The aim of this search is the thickness of a film with (10-10) faces that brings the mean nearest-neighbour distance of Ru (hcp) to 2.5963 Å within 0.0020 Å. All runs use PBE in VASP 6.6.1. I have set up calculations at 4.7, 7.1, 9.4 and 11.8 Å only. Settings between these values are not possible.

I started at 7.1 Å, which gives 2.6222 Å.

The value is above the target, and with a single point I cannot tell which way to move. I tried 4.7 Å next and got 2.5956 Å. This is within the tolerance, so I stopped the search after two runs.